### Finding a suitable formation energy among crystals that contain cobalt

The question was which of 11 crystals that contain cobalt would reach a formation energy of -1.378 eV/atom, to within 0.050 eV/atom. To answer it, the formation energy was calculated for one candidate after another with PBE, using VASP 6.6.1.

The following table gives the mean nearest-neighbour distance of the candidates, which had been calculated earlier.

| candidate | mean nearest-neighbour distance (Å) |
|---|---|
| TiAl2Co2W (C222_1) | 2.512 |
| CoAuPtSn (F-43m) | 2.790 |
| FeCoNiPb (F-43m) | 2.649 |
| MgCdCo2O4 (P3m1) | 2.007 |
| Co5Cu (Cm) | 2.463 |
| HfAl2Co3 (P6/mmm) | 2.452 |
| CaCoSO (Cmcm) | 2.166 |
| TaNbGaCo3 (P-6m2) | 2.495 |
| Ti2Al3Co3 (P-4m2) | 2.614 |
| TiAl4Co (R-3m) | 2.519 |
| Al2CoNi2 (I4/mmm) | 2.451 |

The choice was guided by earlier results for crystals that contain cobalt, in which a larger mean nearest-neighbour distance was mostly found together with a higher formation energy. I started with Al2CoNi2, which gave -0.513 eV/atom. To bring the value down, a candidate with a smaller mean nearest-neighbour distance was needed. The choice was CaCoSO, at 2.166 Å, and its result was -1.401 eV/atom. This identified the crystal that had been sought, so no more candidates were checked.